We want to find the biaxial strain in its plane at which the minimum optical phonon frequency of ZrTiTe4 (single layer) reaches 29 cm⁻¹, within 2 cm⁻¹. To answer this, we run calculations with PET-OMat-S in UPET 0.3.1. We can only run the calculations at -1.2, 0, +1.2 and +2.4 %.

At +1.2 %, our first run yields 57 cm⁻¹. Because the result is too high and one run gives no direction, we add a run at +2.4 %, which yields 29 cm⁻¹. Since the value is within the tolerance, the search ends.